This page tracks a search through 10 crystals with the Heusler structure for a maximum zone-centre phonon frequency without LO shift of 309.30 cm⁻¹ within 6.00 cm⁻¹, with each candidate calculated separately in UPET at the PET-OMat-S level.

The table below collects the volume per atom for every candidate, taken from earlier calculations.

| candidate | volume per atom (Å³) |
|---|---|
| CrCo2Si | 11.2 |
| MnTlNi2 | 14.3 |
| FeOs2Sn | 15.3 |
| AlNi2Mo | 12.9 |
| Ni2AgSi | 12.6 |
| Ni2WSb | 14.5 |
| NbCo2Ir | 13.5 |
| Al2NiPt | 13.5 |
| AlRu2W | 14.3 |
| MnAlAu2 | 16.2 |

To pick candidates, we rely on what earlier results for crystals with the Heusler structure show: those with a larger volume per atom mostly have a lower maximum zone-centre phonon frequency without LO shift.

A first calculation for MnTlNi2 gives a maximum zone-centre phonon frequency without LO shift of 198.49 cm⁻¹.

Below target. A candidate with a smaller volume per atom is taken: CrCo2Si, volume per atom = 11.2 Å³, giving 303.31 cm⁻¹.

For CrCo2Si we obtain 303.31 cm⁻¹, close enough to 309.30 cm⁻¹, and the search stops after two runs.